**Screening of crystals that contain bromine for a target volume per atom**

The task was to find which of 13 crystals that contain bromine had a volume per atom of 26.035 Å³, within 0.700 Å³. The volume per atom was calculated with AM05 in SIESTA for one candidate at a time.

Before the search began, the mean atomic mass of each candidate was known. It is given below.

| candidate | structure | mean atomic mass (u) |
|---|---|---|
| Cs4I3Br | Im-3m | 124.0 |
| Mg2PBr | P-6m2 | 39.9 |
| CuBr | wurtzite | 71.7 |
| La2B4BrClO8 | P1 | 35.3 |
| RbCaIBr2 | Pmma | 82.5 |
| Na2BrCl | P4/mmm | 40.3 |
| CsTl3Pb4Br12 | Pm | 126.7 |
| Rb2Au6P2IBr | P3m1 | 135.1 |
| Rb3CrBr6 | I4/mmm | 78.8 |
| TlCu2Br3 | Cmcm | 95.2 |
| Mg2AsBr | P-6m2 | 50.9 |
| CsBr2F | P4/mmm | 77.9 |
| Mg6As2PBr3 | R32 | 47.2 |

Since earlier results for crystals that contain bromine mostly paired a higher mean atomic mass with a larger volume per atom, this was used to decide which candidate to try.

The first candidate was Na2BrCl, with a calculated volume per atom of 25.332 Å³. This was too low, so a crystal with a higher mean atomic mass was chosen next: Mg6As2PBr3, whose mean atomic mass was 47.2 u. It gave 25.997 Å³. The result was within the tolerance, so this crystal was the one looked for.